At which pressure does Ge2SnPbTe5 (P3m1) reach a volume per atom of 29.386 Å³, within 0.070 Å³? We determine this by rev-vdW-DF2 calculations with Quantum ESPRESSO. No settings other than 0, 0.5, 1 and 2 GPa can be used for a run.

The starting point is 0 GPa, with a result of 30.164 Å³. Known from physics: pressure lowers the volume per atom. With the current value too high, the search moves to 0.5 GPa and obtains 29.735 Å³.

The last two runs, joined by a straight line, point to roughly 0.91 GPa. At 1 GPa, the nearest setting available, the result is 29.361 Å³. Since this value is within the tolerance, we stop here, after three runs.